Among 16 crystals that contain hafnium, the search looks for one with an elastic constant C44 of 85.0 GPa (within 6.0 GPa). Each candidate is calculated separately with PET-OMAD-S in UPET. For each candidate, the volume per atom is already known from previous calculations. These values are listed below.

| candidate | volume per atom (Å³) |
|---|---|
| BaSrHf2O6 (P4/mmm) | 14.028 |
| HfTaCu2 (P-6m2) | 15.813 |
| Hf4Ti2CN5 (P-3m1) | 10.850 |
| BaHfAg2Sb4 (P4mm) | 25.163 |
| Zr3HfN4 (Pm-3m) | 11.668 |
| Zr2HfC2N (P3m1) | 12.270 |
| Hf2ZnCuSi4 (P-4m2) | 15.064 |
| HfC (rock salt) | 12.249 |
| Hf4Ta2CN5 (P-3m1) | 11.163 |
| ZrHfMo4N6 (P312) | 10.424 |
| HfO2 (Pa-3) | 11.249 |
| HfInAu2 (Heusler) | 18.710 |
| YHfN2 (R-3m) | 12.568 |
| HfTaC2 (P-6m2) | 11.499 |
| HfTa2Nb2N5 (I4/mmm) | 10.690 |
| Hf5TaCN5 (P3m1) | 11.357 |

Within crystals that contain hafnium, previous results show an opposite trend between the two properties: as the volume per atom increases, the elastic constant C44 mostly decreases. The next candidate is chosen with this in mind. The search starts with HfTaC2, whose elastic constant C44 turns out to be 161.5 GPa. That is above the target. The next candidate therefore has a larger volume per atom: HfTaCu2, at 15.813 Å³, which gives 38.2 GPa. Drawing a straight line through the last two points gives a volume per atom of roughly 14.176 Å³ for the target, and the nearest remaining candidate, BaSrHf2O6 (14.028 Å³), yields 81.3 GPa. This crystal meets the target of 85.0 GPa, which ends the search.